The aim here is to find at which share of Hf replaced by Zr the mean nearest-neighbour distance of Hf3N4 (I-43d) comes to 2.0741 Å, within 0.0020 Å. I answer this with PET-OMat-S calculations in UPET 0.3.1. Calculations can be carried out only at the following settings: 0, 16.7, 66.7, 83.3 and 100 %.

The initial calculation at 0 % resulted in 2.0574 Å. My first run, at an end of the range of settings, fell short of the target. With every remaining setting on one side of it, I continued with 16.7 % and obtained 2.0575 Å. I continued in the same direction to 83.3 %, as the last step had not gone far enough. This yielded 2.0699 Å. Since the change was in the right direction but too small, I pushed further, to 100 %, and found 2.0804 Å. Neither 83.3 % nor 100 % brought the result within the tolerance, although these adjacent settings bracket the target of 2.0741 Å. The best of the two is 83.3 %, at 2.0699 Å. By linear interpolation, the target would be met at approximately 90 %.